The biaxial strain in the (0001) plane at which the minimum direct gap of PbSb2O6 (P-31m) attains 4.612 eV, to within 0.030 eV, is to be determined. For this purpose, calculations are carried out with PBE0@PBE using GPAW. The structures used here had previously been relaxed with r2SCAN. The settings open to calculation are restricted to -4.5, -3, -1.5 and 0 %.

The search is begun at 0 %, where 4.407 eV is obtained. A value that is too low was obtained in the first run, which used the end point of the range of settings. The remaining settings all lie on one side of it, and −1.5 % is taken next. It gives 4.624 eV. This value lies within the tolerance of the target, so the search is concluded after two runs.